I looked among 8 crystals that contain oxygen for a formation energy of -2.722 eV/atom, within 0.070 eV/atom. The formation energy was calculated for one candidate after another, with vdW-DF2 in SIESTA 5.4.2.

I start from the mean nearest-neighbour distances obtained in earlier calculations, which the table below gives for each candidate.

```
candidate     structure  mean nearest-neighbour distance (Å)
Zn2P2O7            C2/m                               1.6608
Ti2GeO6              C2                               1.8190
SiGeO4           C222_1                               1.6889
ZrTiPb2O6            Cm                               2.0737
ZnO         zinc blende                               2.0391
Zn2As2O7           C2/m                               1.8157
BaSrZrHfO6         Pmmm                               2.2955
Zr8O13              R-3                               2.1314
```

For crystals that contain oxygen, earlier results indicate that a larger mean nearest-neighbour distance mostly goes with a smaller value of formation energy, and I chose the candidates with this in mind. My first calculation was for ZnO. The result is -1.737 eV/atom. The result lies above the target, so the next candidate was BaSrZrHfO6, with a larger mean nearest-neighbour distance of 2.2955 Å. Its result is -3.763 eV/atom. A straight line through the last two results puts the target at a mean nearest-neighbour distance of about 2.1638 Å. Of the remaining candidates, Zr8O13 comes closest (2.1314 Å), and it gives -3.475 eV/atom. The result lies below the target, so the next candidate was ZrTiPb2O6, with a smaller mean nearest-neighbour distance of 2.0737 Å. Its result is -2.747 eV/atom. So this is the crystal that the search was meant to find, reached after four runs.